# A target mean nearest-neighbour distance among crystals of four elements

We want a crystal with a mean nearest-neighbour distance of 2.38 Å, to within 0.03 Å, from a list of 10 crystals of four elements. The calculations, with r2SCAN in GPAW 26.7.0, go one candidate at a time. To guide the choice, the table below gives the mean atomic mass of each candidate, which is known in advance.

| candidate | mean atomic mass (u) |
|---|---|
| Hf2Nb2Mo2C5 (Cm) | 72.25 |
| NiPdSiGe (Pmm2) | 66.46 |
| Ba2CuAuAs2 (P-6m2) | 114.17 |
| NbWCN (Pm) | 75.69 |
| CuAg4AuSn2 (Amm2) | 116.18 |
| TiCoSiGe (Pmn2_1) | 51.88 |
| NaCu4SeS3 (P3m1) | 50.26 |
| CdMoSiO6 (P312) | 36.94 |
| Cd3Ge3B2C2 (P-6m2) | 60.08 |
| BiSbTe2S (Cm) | 123.60 |

The choice of candidates is guided by what earlier results show for crystals of four elements: a higher mean atomic mass usually comes with a larger mean nearest-neighbour distance. The first candidate is NaCu4SeS3, whose mean nearest-neighbour distance comes out at 2.34 Å. The result is below the target. Turning to a crystal with a higher mean atomic mass, we pick TiCoSiGe (51.88 u) and get 2.40 Å. This is close enough to the target of 2.38 Å, so this crystal is the one the search was looking for, found after two runs.